# A wanted minimum direct gap among crystals that contain germanium

Task: among 10 crystals that contain germanium, find one with a minimum direct gap of 1.380 eV, within 0.200 eV. I compute one candidate at a time, using PBE0@PBE in GPAW. The geometries come from an earlier PBE relaxation. The table gives the known mean atomic mass of every candidate.

| candidate | mean atomic mass (u) |
|---|---|
| GeO2 (Cc) | 34.9 |
| Mg2ZrGeO6 (R3) | 30.8 |
| SiGe3O8 (Immm) | 31.2 |
| Zr3GeO8 (Amm2) | 39.5 |
| Si4Ge (Cm) | 37.0 |
| Ge2CSO (Cc) | 41.1 |
| MgGeN2 (R-3m) | 31.2 |
| Si5GeN8 (Pm) | 23.2 |
| In2GeSnO7 (Cm) | 48.5 |
| SiGe5 (I-4m2) | 65.2 |

Earlier results for crystals that contain germanium show that those with a higher mean atomic mass mostly have a smaller minimum direct gap. I use this to choose candidates.

Si5GeN8 comes first. It gives 6.347 eV. Too high. Moving to a higher mean atomic mass, the next choice is In2GeSnO7 (48.5 u), which yields 3.958 eV. That is above the target. Next is SiGe5, with a higher mean atomic mass of 65.2 u. Result: 1.243 eV. Done: SiGe5, with 1.243 eV.